# Screening crystals of four elements for one particular band gap

Among 8 crystals of four elements, we look for a band gap of 2.73 eV, within 0.05 eV. Calculations with PBE+U in the unnamed code handle one candidate at a time. The atomic positions and cells come from an earlier relaxation with PBE. Each candidate comes with a known mean atomic mass:

| candidate | mean atomic mass (u) |
|---|---|
| Ba2CaTeO6 (I4/m) | 53.83 |
| Ba2CaWO6 (I4/m) | 59.46 |
| K4MnPtF12 (R-3m) | 35.24 |
| Zr2HfTiO8 (Pm) | 44.73 |
| K4CrPtF12 (R-3m) | 35.08 |
| Ba2CaMoO6 (I4/m) | 50.67 |
| HfTiGe2O8 (Immm) | 41.63 |
| K4PtMoF12 (R-3m) | 37.52 |

The choice of candidates draws on a trend seen in crystals of four elements. There, a higher mean atomic mass mostly goes with a larger band gap.

Starting with K4PtMoF12, we get 1.93 eV.

That is too low, so the next candidate should have a higher mean atomic mass. The choice is Zr2HfTiO8, whose mean atomic mass is 44.73 u. It gives 2.70 eV.

This crystal is the one the search was looking for.